### Tuning the lattice parameter a of ZnTe (wurtzite) by pressure

Problem: find the pressure for which the lattice parameter a of ZnTe (wurtzite) equals 4.175 Å within a tolerance of 0.010 Å. Calculations use bond-order in LAMMPS. Consider only 0, 1.5, 3 and 6 GPa, since runs at any other setting are not possible here.

At 0 GPa, the calculation yields 4.262 Å. The value so far is too high. Since pressure usually shortens the lattice parameters, the next setting is 3 GPa. It gives 4.197 Å. Right direction, too small a step. At 6 GPa the calculation gives 4.145 Å. No available setting meets the tolerance. The target 4.175 Å falls between the results for 3 GPa and 6 GPa, which are adjacent settings. The closest result is 4.197 Å, at 3 GPa. A straight line between the two results gives about 4.3 GPa for the target.